A crystal with a chosen minimum direct gap from among crystals that contain aluminium

The task is to find one of 10 crystals that contain aluminium whose minimum direct gap is 1.446 eV, within 0.040 eV. The minimum direct gap is obtained from calculations with PBEsol+D3 in GPAW, made for a single candidate at a time. All structures had first been relaxed with HSE06, and the present calculations were carried out on these relaxed structures.

For guidance we have the mean atomic mass of each candidate, which is known in advance and given in the following table.

| candidate | mean atomic mass (u) |
|---|---|
| Al3InP4 (Amm2) | 40 |
| Al5Sb3Te3 (Pmm2) | 80 |
| Al4GaAsP4 (Cm) | 38 |
| Ba2Al3GaO8 (P3) | 40 |
| Al3GaP4 (Amm2) | 34 |
| Al3Ga3Sb2As3P (Cm) | 66 |
| AlGa3Ag4S8 (C2) | 58 |
| AlGa3Ag4Te8 (C2) | 106 |
| AlCuTe2 (I-42d) | 86 |
| Al4InSb4P (I-4) | 74 |

Earlier results for crystals that contain aluminium show that those with a higher mean atomic mass mostly have a smaller minimum direct gap. This guides the choice among the candidates.

Taking Al5Sb3Te3 as the first candidate, we obtain a minimum direct gap of 0.859 eV. The value is below the target, and the next candidate is therefore Al3Ga3Sb2As3P, whose mean atomic mass of 66 u is lower. Its result is 1.009 eV. Being too low, this points towards a lower mean atomic mass. The candidate AlGa3Ag4S8, with a mean atomic mass of 58 u, gives 1.164 eV. To raise the result, a crystal with a lower mean atomic mass is chosen, namely Al3InP4 at 40 u, and it yields 1.386 eV. Taking the last two results as lying on a straight line, one expects the target near a mean atomic mass of 35 u. We therefore calculate Al3GaP4, whose mean atomic mass of 34 u is the closest left, and obtain 1.470 eV. That agrees with 1.446 eV within the tolerance, so this crystal is the one we were looking for.